Finding the pressure at which KInP2S7 (C2) reaches a target lattice parameter b

In this protocol the pressure is varied until the lattice parameter b of KInP2S7 (C2), calculated with HSE06 in the unnamed plane-wave code, matches 9.973 Å within 0.020 Å. Within the present set of calculations, the setting can take only the values 0, 0.5, 1 and 2 GPa, and values in between are not accessible.

The first run, at 2 GPa, gives 9.908 Å. As the current result is too low and pressure usually shortens the lattice parameters, the search continues on the side this indicates, with 0.5 GPa. That run gives 10.073 Å.

Fitting a straight line to the last two results suggests a setting of about 1.41 GPa. The run at 1 GPa, which is closest to this estimate, gives 10.013 Å. No available setting meets the tolerance. The target of 9.973 Å lies between the results for the neighbouring settings 1 GPa and 2 GPa, but neither comes close enough. The closer of the two is 1 GPa, with 10.013 Å, and a straight line between the two results reaches the target at about 1.38 GPa.